Matching a set longitudinal speed of sound within crystals of space group P-3m1

The target is a longitudinal speed of sound of 5.29 km/s, with a tolerance of 0.10 km/s, among 16 crystals of space group P-3m1. Each candidate is calculated in turn with PET-OMAD-S in UPET. The table below lists the mean nearest-neighbour distance of each candidate, taken from earlier calculations.

| candidate | mean nearest-neighbour distance (Å) |
|---|---|
| Al2InPt | 2.5714 |
| LiCu2AgTe2 | 2.6460 |
| CdPb2Te2S | 2.9816 |
| CaMg2As2 | 2.7200 |
| Al3AsP2 | 2.5231 |
| Ti3RuOs2 | 2.6436 |
| Sc3AgIr2 | 2.7878 |
| Al3Cu | 2.6466 |
| Zr2Nb4C3 | 2.2051 |
| Y3InAg2 | 3.0948 |
| W2TeO9 | 1.8988 |
| Ca3CdHg2 | 3.1997 |
| Zr2HfN3 | 2.2524 |
| Ir3Si2 | 2.4129 |
| Ga3Ni2 | 2.4136 |
| Sc2AlNi3 | 2.5804 |

Earlier results for crystals of space group P-3m1 show that those with a larger mean nearest-neighbour distance mostly have a lower longitudinal speed of sound. This guides the choice of candidates.

The search begins with Sc2AlNi3, which gives 5.63 km/s.

Since the value is above the target, a candidate with a larger mean nearest-neighbour distance is chosen: Al3Cu, at 2.6466 Å. Its result is 5.55 km/s.

That is too high, so a crystal with a larger mean nearest-neighbour distance comes next: CaMg2As2, with 2.7200 Å. It gives 5.34 km/s.

With this result, the search has found its crystal.